**Sc5GaN6 (C2/m): setting the Poisson's ratio by varying the share of Sc replaced by Al**

At which share of Sc replaced by Al does the Poisson's ratio of Sc5GaN6 (C2/m) come to 0.219, within 0.002? This was determined from PET-OMAD-S calculations in UPET. Calculations can be carried out at 20, 60, 80 and 100 % only.

The first run, at 20 %, gives 0.239. The first run was made at an extreme of the available settings, and its result was too high. Only settings on one side therefore remain, so 80 % was tried next. This gave 0.210. A linear estimate from the last two runs puts the target at about 61 %. The closest setting available, 60 %, was used and gives 0.220. That lies within the tolerance, and no further runs were needed.